The task is to find, among 14 crystals of three elements, one with a mean nearest-neighbour distance of 2.0638 Å within 0.0300 Å. Candidates are calculated one by one with PBE+D3(BJ) in GPAW 26.7.0. The mean atomic mass of the candidates, known in advance, is listed below.

```
candidate  structure  mean atomic mass (u)
Na2Cd3Te4      P-43m                    99
HfTeSe         P-3m1                   128
TaTeSe           R3m                   129
CaMgCl4         P2/m                    34
ZnSnO2            Pm                    54
GaInN2           R3m                    53
ZrSiTe        P4/nmm                    82
TiSn3Se8       P-3m1                    86
NbGaTe4         P2/m                   112
Ge5Se7S3          Cm                    67
Hf3SeS5           Cm                    86
Ga3Se2S           Cm                    67
TaPtSe4         C2/c                   115
Al2GaP3         P3m1                    36
```

Among crystals of three elements, a higher mean atomic mass has mostly gone with a larger mean nearest-neighbour distance in earlier results, and the search uses this as a guide. First comes GaInN2. Its mean nearest-neighbour distance is 2.0200 Å. The result is too low. A crystal with a higher mean atomic mass follows, ZnSnO2 at 54 u, and gives 2.0727 Å. Its result meets the target of 2.0638 Å within the tolerance, and the search among the crystals ends.